## Finding the biaxial strain in the (100) plane at which In2B2AsP3 (Pmm2) reaches the wanted in-plane stress

At which biaxial strain in the (100) plane does the in-plane stress of In2B2AsP3 (Pmm2) come to 1.667 GPa, within 0.200 GPa? We answer this with PBEsol calculations in VASP. Calculations can be run at -1.5, -0.75, +0.75 and +1.5 % and at no other settings.

We start at +1.5 % and obtain 2.058 GPa. So far the result is too high, and more stretching needs more tensile stress. The search therefore moves to -0.75 %, giving -1.504 GPa. The target is bracketed by -0.75 % and +1.5 %. At +0.75 %, between them, the result is 1.237 GPa. The target of 1.667 GPa lies between the results for +0.75 % and +1.5 %, which are neighbouring settings, but neither result is within tolerance. The closest is +1.5 %, with 2.058 GPa. A straight line between the two results reaches the target at about +1.14 %.